**Which of the crystals of space group Cm meets a set minimum optical phonon frequency**

Among 15 crystals of space group Cm, one with a minimum optical phonon frequency of 42.8 cm⁻¹, within 5.0 cm⁻¹, was sought. Candidates were calculated one after another with PET-OMat-S in UPET.

The table below records the bulk modulus of each candidate, taken from earlier calculations.

```
candidate   bulk modulus (GPa)
Al4SbAs2P                64.30
MgCdSeS                  48.99
SiC11                   352.42
Ta2WMo2                 233.85
Ni7IrSi8                170.48
Ni3Sn2Bi2                84.89
MgZnCd2Te4               35.99
Ga5BiSb4                 40.95
Ti3VSi8                 135.56
Zn2CdTe3                 39.13
TaSi4C5                 199.60
SiGe11                   57.70
ZrTi7N4                 190.94
KBaAl2Au2                31.62
Si4SnC5                 184.38
```

Earlier results for crystals of space group Cm showed that those with a higher bulk modulus mostly had a higher minimum optical phonon frequency. This trend guided the choice of candidates.

The search began with Ga5BiSb4, which gave 27.8 cm⁻¹. Too low. A higher bulk modulus was sought, and SiGe11, at 57.70 GPa, gave 54.7 cm⁻¹. Since the value exceeded the target, MgCdSeS was chosen for its lower bulk modulus of 48.99 GPa. Its result was 41.7 cm⁻¹. This crystal met the target, so the search stopped here.